At what biaxial strain in the (001) plane does Ba2HfTiO6 (Pmm2) reach a band gap of 2.71 eV, within 0.01 eV? Calculations with PBE+U in SIESTA can answer that, as follows. Before these calculations, the structures had been relaxed with a different method, PBEsol. Of all the settings one might want, only 0, +0.8, +1.6 and +2.4 % can actually be computed.

At 0 % the result is 2.76 eV.

At an end of the range, the first value was too high. There is nothing further out to try, so the search steps inward to +0.8 %, where the value is 2.72 eV. That falls within the tolerance around the target, which ends the search.